# Pressure needed to reach a target change in volume per atom in CuGe3Te4 (Cmmm)

At which pressure does the change in volume per atom of CuGe3Te4 (Cmmm) reach -8.590 %, within 0.400 %? This is answered here by calculations with PBE in GPAW. Keep in mind that runs exist only for 2, 4, 6 and 8 GPa, so the answer must be one of these settings.

We begin at 4 GPa, where the calculation gives -6.184 %. Too high so far. A second point is needed to see the direction, and the run at 2 GPa gives -3.359 %.

A linear estimate from the last two results puts the target near 5.7 GPa. We run the closest available setting, 6 GPa, and obtain -8.619 %. With -8.619 % at 6 GPa, the target is met, and we stop after three runs.